We search 10 films with (010) faces that contain phosphorus for an electron affinity of 3.707 eV within 0.030 eV. The electron affinity of each candidate is calculated separately with PBEsol in VASP 6.6.1. The band gap of each candidate is known from earlier calculations. The values are listed below.

```
candidate        crystal structure    film  band gap (eV)
AlB3P2N2(010)                   Cm   7.6 Å           0.71
GaIn4AsP4(010)                  Cm   8.2 Å           1.18
AlGaIn3P5(010)                  Cm   4.0 Å           1.84
In3SbAsP(010)                 Imm2  10.9 Å           0.49
AlGa2As2P(010)                  Cm   7.9 Å           1.03
Ga4InP5(010)                    Cm   3.9 Å           1.76
AlB3PN3(010)                    Cm   4.2 Å           0.68
AlIn2P3(010)                    Cc   3.5 Å           2.13
SbPO4(010)                  P2_1/m  10.9 Å           3.48
Al5SbAs2P2(010)               Imm2   4.0 Å           1.22
```

We rely on a trend found in earlier results for films with (010) faces that contain phosphorus. A larger band gap there mostly comes with a smaller electron affinity. This trend informs which candidate to try.

1. Candidate 1 is AlB3PN3(010). Its electron affinity is 4.658 eV.
2. The result is above the target. A larger band gap is chosen next: SbPO4(010), with 3.48 eV, which gives 3.363 eV.
3. This result is too low, so the next candidate should have a smaller band gap. It is AlIn2P3(010), with a band gap of 2.13 eV, and gives 3.397 eV.
4. The result is below the target. A smaller band gap is chosen next: Al5SbAs2P2(010), with 1.22 eV, which gives 3.719 eV.

Al5SbAs2P2(010) meets the target with 3.719 eV after four runs.